A search over crystals that contain lithium for a given volume per atom

We want to find, among 11 crystals that contain lithium, one with a volume per atom of 33.97 Å³, give or take 0.90 Å³. I calculate the volume per atom with PET-MAD-S 1.6 in UPET 0.3.1 for one candidate after the other.

The mean atomic mass of each candidate is already known and is listed below.

| candidate | structure | mean atomic mass (u) |
|---|---|---|
| Li2HfF6 | P-31m | 34.0 |
| LiNbSe3 | Imm2 | 67.4 |
| LiGa2 | P6/mmm | 48.8 |
| Li9BiSb2 | Immm | 42.9 |
| LiFeP | P4/nmm | 31.3 |
| Na6LiAuS4 | C2/m | 39.2 |
| Li3Ag2F5 | Immm | 33.2 |
| Li2CuAgF4 | P-6m2 | 32.7 |
| Cs2LiBi | Cmcm | 120.4 |
| LiPbH3 | cubic perovskite | 43.4 |
| Li7Sn2 | Cmmm | 31.8 |

What helps here is that, for crystals that contain lithium, earlier results show a higher mean atomic mass mostly going with a larger volume per atom. I picked candidates on that basis.

I started with LiPbH3, which gave 10.57 Å³.

That is too low, so the next candidate has a higher mean atomic mass: Cs2LiBi, with 120.4 u. It gave 46.18 Å³.

That is too high, so the next candidate has a lower mean atomic mass: LiNbSe3, with 67.4 u. It gave 22.07 Å³.

The short version is that the search found nothing. Its guiding rule and the values we have so far point to a mean atomic mass between 67.4 u and 120.4 u for the crystal we are after. Among the candidates still untried, none has a value in that interval. Of everything we computed, LiNbSe3 was nearest, at 22.07 Å³.